Using the unnamed code with PBEsol, we searched for the biaxial strain in the (001) plane that brought the density of ZnIn2Se4 (I-4) to 5.37 g/cm³, within a tolerance of 0.01 g/cm³. Only the settings 0, +0.75, +1.5 and +2.25 % were available for the calculations.

The starting point was +1.5 %, with a result of 5.40 g/cm³. It is known that stretching a crystal usually lowers its density. As the current value was too high, +2.25 % was tried next and yielded 5.37 g/cm³. With this value within the tolerance, the search ended.